The task is to find, among 13 crystals that contain sulfur, a crystal whose band gap is 1.47 eV, with a tolerance of 0.10 eV. Each candidate is calculated in turn using PBE+D3(BJ) in GPAW. All structures had first been relaxed with r2SCAN, and the calculations were then done on them. The mean atomic mass is already known for every candidate and is listed in the table below.

```
candidate    structure  mean atomic mass (u)
SiGeS3O             P1                 35.48
SiGeS2O2            C2                 32.81
Zn4Se3S           Amm2                 66.31
ZnS               P3m1                 48.72
Zn4Se3S             Cc                 66.31
Mg3CdSe2S2          Cm                 50.92
Cd5HgS6             Cm                 79.58
Mg3Zn3Cd2S8       Cmm2                 46.90
SiGeS4             I-4                 38.16
SiGeSO3             P1                 30.13
MgCdSn2S4         Cmmm                 62.80
AlGaS3              Cc                 38.58
ZnSnSeS         P4/mmm                 73.78
```

The choice is guided by earlier results for crystals that contain sulfur, in which those with a higher mean atomic mass mostly have a smaller band gap.

1. First, Cd5HgS6 is calculated, giving 0.80 eV.
2. As the result lies below the target, the next choice is Zn4Se3S (Amm2), with a lower mean atomic mass of 66.31 u. It gives 1.38 eV.

That matches the target, 1.47 eV, and the search ends here.